Which biaxial strain in the (110) plane gives Si (diamond) a density of 2.347 g/cm³ within 0.005 g/cm³? Calculations with LDA in ABINIT answer this. Runs are restricted to -1.5, -0.75, 0, +0.75 and +1.5 %, with no intermediate settings possible.

Starting from 0 % gives 2.377 g/cm³.

The search moves to +0.75 %, because the value is too high and stretching a crystal usually lowers its density. The result there is 2.350 g/cm³.

The tolerance is met, and the search concludes.